## Target electron affinity: a search among films that contain thorium

The aim is to find, among 10 films that contain thorium, one with an electron affinity of 2.567 eV within 0.040 eV. Candidates are calculated one by one using r2SCAN in VASP.

Earlier calculations give the following values of band gap for the candidates.

```
candidate       crystal structure    film  band gap (eV)
ThSiO4(110)              I4_1/amd   7.6 Å           4.64
ThBaTe4(110)                 C2/m  11.4 Å           1.50
ThSbTe(100)                P4/nmm   8.8 Å           0.55
Th2CeO6(001)                 Immm   5.8 Å           1.72
ThSeO(100)                 P4/nmm   6.0 Å           2.37
ThSO(100)                  P4/nmm   5.9 Å           2.90
ThHfSi2O8(100)              I-4m2   3.4 Å           4.23
ThGeO4(001)                I4_1/a  14.3 Å           4.50
ThAgPO(100)                P4/nmm   7.9 Å           0.29
ThNa2F6(10-10)              P-62m  15.6 Å           7.17
```

The search draws on a trend seen in earlier results for films that contain thorium, where a larger band gap mostly comes with a smaller electron affinity.

1. The first candidate is ThNa2F6(10-10), with a calculated electron affinity of 1.101 eV.
2. Too low. The next choice is ThSO(100), whose band gap of 2.90 eV is smaller, and it yields 2.657 eV.
3. Too high. The next choice is ThGeO4(001), whose band gap of 4.50 eV is larger, and it yields 2.550 eV.

The value is close enough to 2.567 eV, so this is the crystal required.